The question addressed by these PBE calculations in VASP is at which strain along [010] under uniaxial stress the volume per atom of Co2W2CS (Pmn2_1) equals 11.45 Å³, within a tolerance of 0.01 Å³. Runs can be performed at 0, +1, +2 and +3 %, and at no settings in between.

The first run, at +1 %, gives 11.50 Å³. The result exceeds the target, and one run is not enough to tell which way to go. At +2 %, the second run yields 11.45 Å³. That value is close enough to the target of 11.45 Å³, and no further runs are needed.